### Identifying a crystal with a given effective electron mass among crystals that contain silicon

Which of 10 crystals that contain silicon has an effective electron mass of 0.382 mₑ, within 0.080 mₑ? The effective electron mass is calculated for one candidate at a time with r2SCAN in the unnamed code. All structures used here were relaxed beforehand with PBEsol. Earlier calculations provide the band gap for every candidate. These values are collected below.

| candidate | structure | band gap (eV) |
|---|---|---|
| Si2SnO6 | C222 | 3.935 |
| SiC3O8 | C2 | 7.559 |
| Si4GeSnN8 | Pm | 3.256 |
| In2SiGeO7 | Cm | 3.165 |
| Si3Ge5Sn2 | C2 | 0.711 |
| SiGe2PbO8 | Cmm2 | 1.404 |
| LuScSi2O7 | C2 | 5.332 |
| SiGeSn4N8 | Pm | 1.257 |
| Si2GeSn3N8 | Pm | 1.765 |
| Si2Ge3SnN8 | C2 | 2.401 |

The choice of the next candidate follows a tendency seen in earlier results for crystals that contain silicon, where a larger band gap mostly goes with a larger effective electron mass.

For Si2GeSn3N8, the first candidate, the effective electron mass comes out as 0.255 mₑ.

This is too low, so a crystal with a larger band gap comes next: Si2Ge3SnN8, whose band gap is 2.401 eV. It gives 0.281 mₑ.

A straight line through the last two results puts the target at a band gap of about 4.872 eV. Of the crystals left, LuScSi2O7 comes nearest, with 5.332 eV, and gives 2.143 mₑ.

From the last two results, a linear estimate suggests a band gap of about 2.560 eV. We therefore calculate In2SiGeO7, whose band gap of 3.165 eV is the closest left, and obtain 0.318 mₑ.

This crystal is therefore the one that was sought, and the search ends after four runs.